Adjusting strain along [001] under uniaxial stress to reach a chosen band gap in HfPtS4 (P2/m)

The question was at which strain along [001] under uniaxial stress the band gap of HfPtS4 (P2/m) came to 0.38 eV, within 0.02 eV. This was answered by LDA calculations in GPAW. Runs were possible only at -4.5, -3, -1.5 and 0 %.

Run 1 was made at 0 % and gave 0.54 eV.

The result of the first run, made at an end of the range of settings, was too high. That left only the settings on one side. −1.5 % was tried next and gave 0.49 eV.

From a straight line through the last two points, the target lay at about −4.8 %. At −4.5 %, the nearest available setting, the result was 0.35 eV.

The target lay between the results at −4.5 % and −1.5 %, so the next run was at −3 %, between them. It gave 0.43 eV.

The search ended without a match. The target, 0.38 eV, lay between the results for −4.5 % and −3 %, two neighbouring settings, yet both missed it by more than the tolerance. −4.5 % came closest at 0.35 eV. Linear interpolation put the target at roughly −3.9 %.